### Finding the pressure at which CoPdPtSi3 (P4mm) reaches a given volume per atom

Exercise: at which pressure does the volume per atom of CoPdPtSi3 (P4mm) reach 12.240 Å³, within 0.050 Å³? We answer this with PBEsol calculations in VASP 6.6.1. Consider only 0, 5, 10, 15 and 20 GPa, since runs at any other setting are not possible here.

At 0 GPa, the calculation yields 12.792 Å³.

The value so far is too high. Since pressure lowers the volume per atom, the next setting is 5 GPa. It gives 12.496 Å³.

From the last two runs, a linear estimate gives 9.3 GPa. The run at the nearest setting, 10 GPa, yields 12.237 Å³.

The value is accepted. In total, three runs were made.